We look for a maximum zone-centre phonon frequency without LO shift of 202.7 cm⁻¹, within 6.0 cm⁻¹, among 11 crystals of the Cu3Au type, calculating one candidate at a time with AM05 in SIESTA 5.4.2.

From earlier calculations we already know the mean nearest-neighbour distance for each candidate:

\begin{tabular}{lr}
\hline
candidate & mean nearest-neighbour distance (Å) \\
\hline
NaCd3 & 3.14 \\
NaSn3 & 3.33 \\
Cu3Ag & 2.62 \\
BaPb3 & 3.59 \\
YSn3 & 3.29 \\
Cu3Au & 2.62 \\
ZnPt3 & 2.73 \\
ZnAl3 & 2.79 \\
Zr3Ag & 3.08 \\
CaPb3 & 3.47 \\
LaBi3 & 3.52 \\
\hline
\end{tabular}

We can use a trend from earlier results: in crystals of the Cu3Au type, a larger mean nearest-neighbour distance usually comes with a lower maximum zone-centre phonon frequency without LO shift. Starting with Cu3Ag, we get a maximum zone-centre phonon frequency without LO shift of 260.3 cm⁻¹. Since the value is too high, the next candidate has a larger mean nearest-neighbour distance: ZnAl3 with 2.79 Å, giving 332.2 cm⁻¹. This is a step in the wrong direction: ZnAl3 breaks the rule of thumb. More than mean nearest-neighbour distance matters here, and we keep looking. To come down, we choose CaPb3, whose mean nearest-neighbour distance is larger, at 3.47 Å. Its result is 153.3 cm⁻¹. From the last two results, a linear estimate gives a mean nearest-neighbour distance of about 3.28 Å. We take YSn3, the nearest remaining crystal at 3.29 Å, and get 153.4 cm⁻¹. The result is below the target, so we move to a smaller mean nearest-neighbour distance. The crystal Zr3Ag, at 3.08 Å, gives 201.2 cm⁻¹. So this is the crystal we wanted, found after five runs.